Calculations with PBEsol in Quantum ESPRESSO are used to determine the pressure at which Zn3GaNi3Sb (Amm2) reaches a density of 8.971 g/cm³, allowing a deviation of 0.040 g/cm³. Calculations are available only at 0, 4, 8 and 12 GPa, so the answer can be given only in terms of these settings.

The search begins at 0 GPa, where the calculation yields 8.704 g/cm³.

It is established that pressure raises the density. As the value found up to this point is too low, the search continued at 8 GPa, where the calculation gave 9.196 g/cm³.

The last two runs, joined by a straight line, suggest that the target lies at about 4.3 GPa. The next run therefore uses 4 GPa, the nearest setting available, and gives 8.966 g/cm³.

No further calculation is required, as this result already lies within the tolerance.